### A search among crystals that contain nitrogen for a given minimum direct gap

One of 12 crystals that contain nitrogen with a minimum direct gap of 3.27 eV, within a tolerance of 0.20 eV, is sought. The candidates are calculated in turn with G0W0@PBEsol, using VASP. All calculations were performed on structures that had been relaxed with PBEsol beforehand.

For all candidates the mean atomic mass is known in advance. The values are given in the following table.

| candidate | structure | mean atomic mass (u) |
|---|---|---|
| AlN | wurtzite | 20.49 |
| Li2ZrN2 | P-3m1 | 26.62 |
| Sc2GaN3 | I4/mmm | 33.61 |
| CaCN2 | R-3m | 20.03 |
| YAl2InN4 | C2/m | 39.21 |
| YAl2InN4 | P3m1 | 39.21 |
| ScInBN3 | P3m1 | 35.43 |
| Hf2SN2 | Immm | 83.41 |
| ScGaN2 | P3m1 | 35.67 |
| AlGaPN | Pmc2_1 | 35.42 |
| ScGaN2 | P-6m2 | 35.67 |
| Al2BN3 | P3m1 | 17.80 |

For crystals that contain nitrogen, a higher mean atomic mass has mostly been found to go with a smaller minimum direct gap in earlier results, and the choice of the next candidate is guided accordingly.

1. As the first candidate, CaCN2 is taken. Its minimum direct gap comes out as 6.15 eV.
2. Since the value exceeds the target, a candidate with a higher mean atomic mass is chosen, namely YAl2InN4 (C2/m) (39.21 u). The calculation yields 2.94 eV.
3. This result is too low, so a crystal with a lower mean atomic mass is taken next: ScGaN2 (P3m1), with a mean atomic mass of 35.67 u. It gives 3.23 eV.

This crystal meets the target of 3.27 eV within the tolerance and is thus the one that was sought. The search required three runs.